Finding a match in band gap among crystals of space group P-3m1 that contain nitrogen

The goal is to find, among 8 crystals of space group P-3m1 that contain nitrogen, a crystal whose band gap is 0.9 eV to within 0.1 eV. The band gap was computed with LDA in SIESTA 5.4.2, candidate by candidate. Here is the volume per atom for each candidate, taken from earlier calculations:

```
candidate  volume per atom (Å³)
Sc2AlN3                   10.00
Sc2GaN3                   10.38
BaMg2N2                   15.37
Sc2InN3                   11.41
ScAlN2                     9.52
VWN2                       9.07
CaMg2N2                   12.73
Sc2BN3                     9.03
```

The earlier results for crystals of space group P-3m1 that contain nitrogen point to a trend: a larger volume per atom mostly goes along with a larger band gap. That's what guides the choice here.

Starting with Sc2AlN3, the calculated band gap is 0.2 eV.

Too low. Moving to a larger volume per atom, the next candidate is Sc2InN3 (11.41 Å³), which gives 0.9 eV.

This crystal fits 0.9 eV, which means the search is over after two runs.